The question is which pressure gives ScAs (rock salt) a lattice parameter a of 5.391 Å, within 0.010 Å. Runs at several settings with PBE in CP2K 2026.2 answer it. For reference, the available settings are 0, 5, 10 and 15 GPa, and no others.

We begin at 0 GPa, which gives 5.489 Å. The value so far is too high. Since pressure usually shortens the lattice parameters, the next run moves to 5 GPa, which gives 5.393 Å. This lies within the tolerance, so the search ends after two runs.